For SrCaRu2O6 (I-42m), we looked for the biaxial strain in the (001) plane at which the volume per atom was 12.34 Å³, give or take 0.03 Å³. We ran MACE-MPA-0 in MACE at one setting after another. We restricted ourselves to -2.4, -1.2, 0, +1.2 and +2.4 %, because no calculations could be carried out at any other setting.

We started at 0 % and got 12.19 Å³.
At this point the value was too low. We knew that stretching a crystal usually gives it more volume, so we chose +1.2 % as the next setting, on the side that this pointed to. It gave 12.33 Å³.
That was close enough, and the search ended here.